# Lattice parameter c of CuScO2 (R-3m) as a function of share of Cu replaced by Ag

At which share of Cu replaced by Ag does the lattice parameter c of CuScO2 (R-3m) come to 17.803 Å? The answer is found by calculations with r2SCAN in VASP 6.6.1. A deviation of up to 0.080 Å is accepted. Only the settings 0, 25, 50, 75 and 100 % are available for runs.

At 75 %, the first run gives 18.234 Å. The value is too high. One run is not enough to know which way to go. A second run at 100 % provides this. It gives 18.618 Å. The last two results define a straight line. This line meets the target at about 47 %. The next run uses the nearest setting, 50 %, and gives 17.850 Å. This meets the tolerance. The workflow ends the search.